We search for the strain along [100] under uniaxial stress at which the volume per atom of Mn2AlB2 (Cmmm) reaches 8.986 Å³ within 0.007 Å³, computing each run with PET-OMat-S in UPET 0.3.1. We restrict the calculations to the settings -2.4, -1.6, -0.8 and 0 %, since the setup admits no others.

We start at -0.8 % and obtain 9.006 Å³. The current value is too high. Since stretching a crystal usually gives it more volume, the search moves to -1.6 %, which gives 8.973 Å³. Neither -1.6 % nor -0.8 % gives a result within the tolerance, although the target of 8.986 Å³ lies between them and no setting exists in between. The closer of the two is -1.6 % with 8.973 Å³. Drawing a straight line between both results, we estimate -1.28 %.